Task: find, among 10 crystals that contain zirconium, a crystal whose density is 4.42 g/cm³ (tolerance 0.20 g/cm³). Method: PBE, program: unnamed code, one candidate per run. For each candidate, the mean atomic mass is already available:

| candidate | structure | mean atomic mass (u) |
|---|---|---|
| ZrTi2N3 | P-3m1 | 38.2 |
| NaZr | CsCl type | 57.1 |
| ZrB | P6/mmm | 51.0 |
| Zr2TiS4 | P6/mmm | 51.2 |
| Zr2Ta3O2 | P6/mmm | 108.2 |
| ZrTiSi4 | Amm2 | 41.9 |
| ZrSi3O8 | C2 | 25.3 |
| ZrPdTe3 | P2_1/m | 116.1 |
| Zr2Br3Cl | P-6m2 | 76.3 |
| Li3ZrN2 | R-3m | 23.3 |

For crystals that contain zirconium, earlier results indicate that the density is mostly higher where the mean atomic mass is higher. The choice of candidates follows this trend.

1. We start with NaZr. The result is 3.89 g/cm³.
2. Too low. Next is a crystal with a higher mean atomic mass, namely Zr2Br3Cl (76.3 u), which gives 4.55 g/cm³.

This crystal meets the target 4.42 g/cm³ within the tolerance, so it is the one sought. The search ends after two runs.